Finding a crystal with a target transverse speed of sound among crystals of space group Pm-3m

The aim was to find, among 11 crystals of space group Pm-3m, a crystal whose transverse speed of sound is 4.906 km/s to within 0.100 km/s. Each candidate was calculated separately using PBE in VASP. For each candidate, the volume per atom from earlier calculations is as follows.

```
candidate,volume per atom (Å³)
Ta3MoC4,11.0
ZnCd3O4,13.0
TiGa3N4,10.0
Rb8SeS3,41.2
Mg3ZnO4,9.8
ZnNi3C,10.7
Ga3InN4,10.7
Hf3TiN4,11.2
Yb3SnO,21.5
Rb8Se3S,43.5
Co3PbC,11.9
```

Among crystals of space group Pm-3m, a larger volume per atom has generally gone together with a lower transverse speed of sound in earlier results. The selection here is guided accordingly. The first candidate is ZnCd3O4, with a calculated transverse speed of sound of 2.510 km/s. The value is too low. Moving to a smaller volume per atom, the next candidate was Mg3ZnO4, with 9.8 Å³, and it gave 4.899 km/s. This is the crystal in question, and the search ends after two runs.